Search among crystals that contain sulfur for a target band gap

Goal: find among 11 crystals that contain sulfur a crystal whose band gap is 1.402 eV, within 0.100 eV. Each candidate was calculated separately with GLLB-SC in GPAW 26.7.0. Before these calculations, all structures had already been relaxed with PBE.

We used the known mean atomic mass of the candidates, listed here.

```
candidate,structure,mean atomic mass (u)
BaS2,C2/c,67
ZnGa2S4,Aem2,48
SnPbTeS,R3m,121
Ca3Se2S,P3m1,52
Li2CuTeS3I,Cm,54
CaPbS2,P4/mmm,78
ZrSn3S8,R-3m,59
ScAgS2,R3m,54
Mg2SeS,R3m,40
Pb4SeS3,Pm-3m,125
KYS2,R-3m,48
```

Earlier results for crystals that contain sulfur showed that those with a higher mean atomic mass mostly have a smaller band gap. This guided the choice of candidates. The first candidate was Li2CuTeS3I, and its band gap came out as 2.180 eV. Too high. The next candidate, BaS2, had a higher mean atomic mass of 67 u and came out at 2.975 eV. This went the wrong way for BaS2, contrary to the rule of thumb. Clearly the mean atomic mass did not account for everything, and the search continued. Since the result was too high, we chose CaPbS2, with a higher mean atomic mass (78 u). Its result was 1.430 eV. This was the crystal we were looking for, so the search ended after three runs.